Identifying a crystal with a prescribed mean nearest-neighbour distance among crystals that contain aluminium

We searched among 16 crystals that contain aluminium for one with a mean nearest-neighbour distance of 2.59 Å, within 0.04 Å, calculating the mean nearest-neighbour distance with r2SCAN in the unnamed plane-wave code for one candidate at a time. The table below gives the known mean atomic mass for every candidate.

| candidate | structure | mean atomic mass (u) |
|---|---|---|
| Ti3Al2RuN2 | P3m1 | 40.8 |
| MgHfAl2O6 | P-3m1 | 35.3 |
| Mg3Al2SnO8 | Cm | 26.7 |
| TaAl5 | P6_322 | 52.6 |
| Ti3TaAl2N2 | P3m1 | 50.8 |
| TiAl2 | P-3m1 | 33.9 |
| Al3Ni2Ag3 | P4mm | 65.2 |
| LuAl2GaO6 | P4/mmm | 39.5 |
| Zn3Al2SnO8 | Cm | 35.5 |
| Al2GaInB2Sb6 | C2 | 82.6 |
| ZrAl2O5 | Cmcm | 28.1 |
| LaAl2BiO6 | P-3m1 | 49.8 |
| AlGa2InSb4 | Pmm2 | 96.0 |
| V3Al3N8 | P-6 | 24.7 |
| AlGaInAs3 | P3m1 | 72.7 |
| Al3InO6 | Cm | 29.2 |

Since earlier results for crystals that contain aluminium show that a larger mean nearest-neighbour distance is mostly found where the mean atomic mass is higher, the search was directed accordingly.

We began with Ti3Al2RuN2, for which the calculation yields 2.24 Å. As the value lies below the target, the search continued with Al3Ni2Ag3, which has a higher mean atomic mass of 65.2 u and gives 2.58 Å. This crystal is therefore the one sought, and the search ended after two runs.